What we set out to find was the thickness of a film with (010) faces that brought the electron affinity of ZnCdTe2 (Cm) to 3.69 eV within 0.03 eV, using PBE calculations in CP2K. All the crystal structures had been relaxed beforehand with r2SCAN, and those were the structures the calculations used. Only the settings 4.4, 6.6, 8.8 and 11.1 Å are admissible for the calculations.

Our first try was at 4.4 Å, which came out at 3.17 eV.

That first run, at the outermost setting, gave a value that was too low. Nothing lay past it, so we went the other way to 8.8 Å, and the result was 3.60 eV.

We were moving the right way without getting there yet, so we pushed on to 11.1 Å and got 3.70 eV.

So 11.1 Å did it, with 3.70 eV.